## Choosing among films that contain nickel to match a set density of states near the Fermi level

This page records a search among 13 films that contain nickel for a density of states near the Fermi level of 0.43 states/eV per atom, with a tolerance of 0.04 states/eV per atom. Each candidate is calculated in turn with PBE in the unnamed plane-wave code. The mean nearest-neighbour distance of each candidate is already known from earlier calculations and is listed below.

```
candidate,crystal structure,film,mean nearest-neighbour distance (Å)
NiMoP2(10-10),P6_3/mmc,11.6 Å,2.3194
Ni3Te2(001),P2_1/m,15.2 Å,2.5131
Fe3Co2Ni(11-20),P-3m1,6.0 Å,2.4151
Fe2CoNi(100),Imm2,4.9 Å,2.4147
CoNi2AuSi4(110),–,"9 Å, Au at the surface",2.3253
In3Ni2(0001),P-3m1,5.4 Å,2.6989
Fe2NiPt(010),C2/m,4.0 Å,2.4462
Al4NiCu2(11-20),R3m,6.9 Å,2.5278
NiPt(110),P4/mmm,11.5 Å,2.6071
NiRu3(110),Cmc2_1,9.0 Å,2.5324
NiPdSiGe(100),Pmn2_1,8.4 Å,2.3534
Fe3Ni2(010),Fmmm,3.8 Å,2.4038
Ni3W2Si(10-10),P6_3/mmc,8.2 Å,2.4202
```

The choice is guided by earlier results for films that contain nickel, in which candidates with a larger mean nearest-neighbour distance mostly have a higher density of states near the Fermi level.

1. The first candidate is Fe3Ni2(010), and its density of states near the Fermi level comes out as 1.14 states/eV per atom.
2. Too high, then, so we look for a smaller mean nearest-neighbour distance and pick NiMoP2(10-10) (2.3194 Å). The result is 0.46 states/eV per atom.

The result meets the target of 0.43 states/eV per atom, so this is the crystal we wanted.